Among 8 crystals of two elements, the search is for a crystal with an elastic constant C12 of 63.86 GPa, allowing 5.00 GPa. Each candidate's elastic constant C12 is computed in turn with PET-OMat-S+D3(BJ) in UPET.

For each candidate, the mean nearest-neighbour distance is already known from previous calculations:

| candidate | structure | mean nearest-neighbour distance (Å) |
|---|---|---|
| AlSe | P6_3mc | 2.456 |
| VBr2 | CdI2 type | 2.621 |
| ZrSe2 | CdI2 type | 2.687 |
| Si3N4 | I-43d | 1.745 |
| MoSe2 | P6_3/mmc | 2.526 |
| ZnS | zinc blende | 2.329 |
| Ge3N4 | I-43d | 1.853 |
| Sn3N4 | I-43d | 2.069 |

Previous results for crystals of two elements reveal that the mean nearest-neighbour distance and the elastic constant C12 tend to move in opposite directions, those with a larger mean nearest-neighbour distance mostly having a lower elastic constant C12. This helps to narrow the search.

1. Calculated first, Si3N4 has an elastic constant C12 of 190.69 GPa.
2. Too high, then. Moving to a larger mean nearest-neighbour distance leads to AlSe (2.456 Å), for which the calculation returns 25.55 GPa.
3. A linear estimate from the last two results gives a mean nearest-neighbour distance of about 2.291 Å. ZnS is nearest among those left. Its mean nearest-neighbour distance is 2.329 Å, and it gives 63.36 GPa.

The result identifies this crystal as the one sought, which concludes the search.